### Selection of a crystal by effective hole mass from crystals of space group P6_3/mmc

This search looked for an effective hole mass of 0.9 mₑ, within 0.1 mₑ, among 10 crystals of space group P6_3/mmc. The effective hole mass was computed candidate by candidate with LDA in GPAW 26.7.0.

Values of band gap for all candidates were available from earlier calculations and are tabulated below.

```
candidate	band gap (eV)
CsInO2	2.3
WSe2	0.8
WS2	0.8
GaBiO3	1.2
BaLiAs	0.7
KNbO2	1.2
Li3P	0.5
MoS2	0.7
LiNbS2	0.6
BaLiBi	0.4
```

For crystals of space group P6_3/mmc, earlier results indicated that the effective hole mass was mostly larger when the band gap was larger. Candidates were picked on that basis.

For GaBiO3, the first candidate, the result was 1.2 mₑ. The result lay above the target. The next candidate, MoS2, had a smaller band gap (0.7 eV) and gave 0.7 mₑ. The result lay below the target. The next candidate, WSe2, had a larger band gap (0.8 eV) and gave 0.8 mₑ. With this result inside the tolerance, the crystal was identified and no further candidates were examined. The search used three runs.